The question for Al2Ni5Pt (R-3m) is this: at which pressure does its volume per atom come to 11.86 Å³, within 0.02 Å³? Calculations with PBE in VASP 6.6.1 will tell us. We should keep in mind that runs are possible only at 0, 2, 4 and 6 GPa.

We begin at 0 GPa, where the calculation yields 12.12 Å³.

We know that pressure lowers the volume per atom. With the current value too high, this points us toward 4 GPa, and the run there gives 11.87 Å³.

That falls within the tolerance, so no further runs are needed, and the search is complete after two runs.